## Screening selenium-doped crystals for a target substitution energy

The aim is to find which of 10 selenium-doped crystals has a substitution energy of 6.5 eV, within 0.2 eV. The substitution energy is calculated with r2SCAN+D4 in the unnamed code, one candidate at a time. Previous calculations supply the change in volume per atom of all candidates, as shown in the table below.

```
candidate  crystal structure                      defect  change in volume (%)
In2S3                   R-3c  Se-doped, cell of 40 atoms                  0.71
CuInS2                 I-42d  Se-doped, cell of 32 atoms                  2.49
InN                 wurtzite  Se-doped, cell of 48 atoms                  0.21
Zn2In2S5                 R3m  Se-doped, cell of 36 atoms                  0.64
AlAgO2                  R-3m  Se-doped, cell of 52 atoms                  3.40
Ca2Ga2O5                Ima2  Se-doped, cell of 36 atoms                  9.02
Al4SbAs2P              P-42m  Se-doped, cell of 64 atoms                  0.27
ZnO                rock salt  Se-doped, cell of 54 atoms                  3.35
Ag3AsS4               Pmn2_1  Se-doped, cell of 32 atoms                  0.72
ZnAl2O4               spinel  Se-doped, cell of 28 atoms                  5.99
```

Earlier results for selenium-doped crystals show that those with a larger change in volume per atom mostly have a higher substitution energy. This trend guides the choice of the next candidate. For Se-doped In2S3, the first candidate, the result is 0.4 eV. Since the last result is too low, Se-doped ZnAl2O4 is chosen next for its larger change in volume per atom of 5.99 %. The calculation gives 6.6 eV. This crystal meets the requirement, and the search is complete after two runs.